Screening of crystals that contain lead for a target band gap

Among 11 crystals that contain lead, a crystal with a band gap of 3.5 eV ± 0.1 eV is sought. Candidates are calculated one by one with B3LYP in VASP 6.6.1. All structures had been relaxed with r2SCAN before these calculations.

Each candidate is listed with its mean atomic mass, which is already known.

```
candidate    structure  mean atomic mass (u)
ZrTiPb2O6          R3m                    65
SnPb4Se2S3      I4/mmm                   120
Zr2HfPb3Se9       P3m1                   113
CdPb3Te4          Imma                   156
Mg5PbSe4S2          Cm                    59
SrTi2PbO6       P4/mmm                    49
Mg5PbTe2Se4         Cm                    75
CsPbI3            Cmcm                   144
CdPbTe2           P3m1                   144
ScPb2BiO6         Amm2                    76
SrPbTe2           R-3m                   138
```

Trend for crystals that contain lead from earlier results: higher mean atomic mass, mostly smaller band gap. The search follows this trend.

The first candidate is Zr2HfPb3Se9. Its band gap comes out as 1.2 eV.

Since the result falls short of the target, the search turns to SrTi2PbO6, whose mean atomic mass is lower, at 49 u. Its result is 3.6 eV.

This is within the tolerance of the target, so this crystal is the one sought.